I looked for the biaxial strain in its plane at which the mean nearest-neighbour distance of ZrTiSe4 (single layer) reaches 2.553 Å, within 0.001 Å, by calculating it with LDA in VASP. Only -1, -0.5, 0, +0.5 and +1 % can be used as settings.

I started at 0 %, which gives 2.556 Å.

I found the value to be too high. As stretching a crystal usually moves its atoms apart, the next setting to try was −0.5 %, and it gave 2.553 Å. This falls within the tolerance, which ends the search after two runs.